**Adjusting biaxial strain in the (0001) plane to obtain a given volume per atom for ScAlN2 (P3m1)**

This section determines the biaxial strain in the (0001) plane at which ScAlN2 (P3m1) attains a volume per atom of 11.97 Å³, within 0.03 Å³, using PBEsol calculations carried out in VASP 6.6.1. Calculations are available at -4.5, -3, -1.5 and 0 % and at no other settings.

The first run, at 0 %, gives 12.27 Å³. With the current result too high, the next step follows from the fact that stretching a crystal usually gives it more volume. That step is -1.5 %, and its value is 12.14 Å³. Fitting a straight line to the last two runs gives an estimate of about -3.5 % for the target. With -3 % as the nearest available setting, the result is 11.97 Å³. Since this falls within the tolerance, the search is complete.